Calculations with GFN1-xTB in tblite were used to find the biaxial strain in the (0001) plane at which the volume per atom of BN (R3m) is 9.07 Å³, within 0.02 Å³. Only -1, 0, +1 and +2 % can be run, and nothing in between.

First run, at 0 %: 9.24 Å³.

The value so far is too high. Since stretching a crystal usually gives it more volume, the next setting to try is −1 %, which gives 9.08 Å³. That is within the tolerance of the target, so the search stops here after two runs.